The question here is what biaxial strain in the (001) plane brings the minimum direct gap of Ba2TiSnO6 (Pmm2) to 2.295 eV, to within 0.020 eV. Calculations with PBE in GPAW 26.7.0 answer it. The settings we could run are -1.5, -0.75, 0, +0.75 and +1.5 %. Nothing in between was computed.

Starting point −1.5 %, result 2.544 eV.

First run: an extreme setting, and the value is too high. There is nothing further out in that direction, so the search moves the other way. −0.75 % gives 2.423 eV.

A straight line through the last two runs reaches the target at about +0.04 %. The nearest available setting is 0 %, which gives 2.302 eV.

This one is inside the tolerance, and the search ends with three runs.